Target Sommerfeld coefficient for Ni (fcc): search over biaxial strain in the (110) plane

For Ni (fcc), the biaxial strain in the (110) plane giving a Sommerfeld coefficient of 22.18 mJ/(K²·mol of atoms) within 0.06 mJ/(K²·mol of atoms) is located by calculations with PBEsol+DMFT in w2dynamics 1.1.5 on the bands of Quantum ESPRESSO 7.5. The calculations used structures previously relaxed with PBEsol. The DMFT results are for the paramagnetic state at 600 K. Runs can be performed at 0, +0.5, +1 and +1.5 %, and at no other setting.

Starting at 0 %, the calculation returns 21.97 mJ/(K²·mol of atoms). The first run used the extreme setting at one end of the available range, and its value was already too low. Only settings on one side of it could therefore raise the value, and the next run used +1 %, which gave 22.45 mJ/(K²·mol of atoms).

A linear estimate based on the last two runs points to about +0.44 %, and the nearest available setting, +0.5 %, yields 22.15 mJ/(K²·mol of atoms). This is within the tolerance, and the search was stopped after three runs.